This experiment searches 11 crystals of space group C2/m for a shear modulus of 102.70 GPa, allowing 5.00 GPa either way. Each candidate is calculated separately with PET-OMAD-S, using UPET 0.3.1. The table below summarises the volume per atom for each candidate, taken from earlier calculations.

```
candidate   volume per atom (Å³)
Na3Lu2YS6                 21.518
Y6ScAlN8                  13.167
MgSb2O6                   12.501
W3Mo5                     15.483
Al3Sn                     19.221
Ta4WC5                    10.810
TaNb5C2N4                 10.717
CaLaCu4Ge4                17.252
Zr3MoC4                   11.930
Ge5Sn2S7                  20.457
ZnIn                      20.285
```

For crystals of space group C2/m, earlier results suggest that the volume per atom and the shear modulus mostly move in opposite directions. Candidates with a larger volume per atom are therefore expected to have a lower shear modulus.

We start with Na3Lu2YS6. Its shear modulus comes out as 24.74 GPa. The value is too low, so the search turns to a smaller volume per atom: W3Mo5, at 15.483 Å³, gives 102.88 GPa. This value satisfies the tolerance, and the search among the crystals stops with this one.